This entry determines the biaxial strain in the (001) plane at which LaCuSeO (P4/nmm) attains a strain normal to the plane of -2.4 %, within a tolerance of 0.2 %. The calculations use PBE and were run in CP2K. Calculations can be performed only at the following settings: -2, -1, +1 and +2 %.

The first run, at +1 %, gives -1.1 %. The value obtained so far is too high. Since a crystal that is stretched in a plane usually gets thinner across it, the next run is made at +2 %, which gives -2.3 %. The result is thus close enough to the target, and the search is complete after two runs.